**Search over biaxial strain in the (010) plane for a set minimum direct gap in Ta2O5 (Cmmm)**

PBE0@PBE calculations in GPAW 26.7.0 are used to find the biaxial strain in the (010) plane that gives Ta2O5 (Cmmm) a minimum direct gap of 5.03 eV. A result within 0.03 eV counts as a match. PBEsol was used for the preceding structure relaxation. The choice of setting is limited to -1.2, 0, +1.2 and +2.4 %.

Starting at 0 % gives a value of 5.21 eV. The result is too high. With only one point, the direction is unknown. A second run at +2.4 % gives 4.85 eV. The last two points, joined by a straight line, meet the target at about +1.2 %. The closest setting on offer is +1.2 %. There the value is 5.03 eV. The search ends here, after three runs. The result is within the tolerance.